Finding a crystal with a wanted change in volume per atom among scandium-doped crystals that contain oxygen

Goal of this workflow: among 10 scandium-doped crystals that contain oxygen, find one whose change in volume per atom is within 0.200 % of 3.622 %. The candidates are calculated one at a time in SevenNet at the SevenNet-l3i5 level. Each candidate's distance to the site's neighbours is known from previous calculations and is listed below.

```
candidate  crystal structure                      defect  mean distance to neighbours (Å)
SrTiO3                I4/mcm  Sc-doped, cell of 40 atoms                           2.7012
CaH2CClO3               C2/m  Sc-doped, cell of 32 atoms                           2.3710
Sr2TiO4               I4/mmm  Sc-doped, cell of 35 atoms                           2.0750
Y2O3                    Ia-3  Sc-doped, cell of 40 atoms                           2.1853
LuYO3                   P3m1  Sc-doped, cell of 30 atoms                           2.0623
CaSnO3      cubic perovskite  Sc-doped, cell of 40 atoms                           2.7658
ZrHfO4                 P-4m2  Sc-doped, cell of 24 atoms                           2.1057
La2O3                   Ia-3  Sc-doped, cell of 40 atoms                           2.2284
LiNbO3                   R3c  Sc-doped, cell of 40 atoms                           2.1413
HfTiO4                Pmc2_1  Sc-doped, cell of 24 atoms                           2.0573
```

Among scandium-doped crystals that contain oxygen, a larger distance to the site's neighbours has mostly gone with a smaller change in volume per atom in earlier results, and the search uses this to choose candidates.

The first candidate is Sc-doped ZrHfO4, and its change in volume per atom comes out at -1.146 %. We need to go up, so we try Sc-doped HfTiO4, whose distance to the site's neighbours of 2.0573 Å is smaller. The calculation gives 3.744 %. This is the crystal we were looking for, and the search ends here.